Among 10 crystals with the cubic perovskite structure, one with an electronic permittivity of 4.91 (tolerance 0.20) is sought. The electronic permittivity is calculated candidate by candidate using PBE in Quantum ESPRESSO 7.5. The geometries come from an earlier relaxation with PBEsol. Each candidate's minimum direct gap is already known from earlier work and is given in the table below.

```
candidate  minimum direct gap (eV)
KTaO3                          2.8
KZnF3                          5.6
RbCdF3                         4.7
CaTiO3                         2.4
BaZrO3                         3.4
SrTiO3                         2.2
KMgF3                          7.7
BaTiO3                         2.0
SrHfO3                         4.1
CsCdCl3                        2.4
```

Among crystals with the cubic perovskite structure, a larger minimum direct gap has mostly gone with a lower electronic permittivity in earlier results. The search uses this to pick the next candidate.

1. KTaO3 is tried first and gives 5.36.
2. Too high, so BaZrO3 is chosen next for its larger minimum direct gap of 3.4 eV. Its result is 4.87.

The search is complete after two runs, as this is the crystal sought.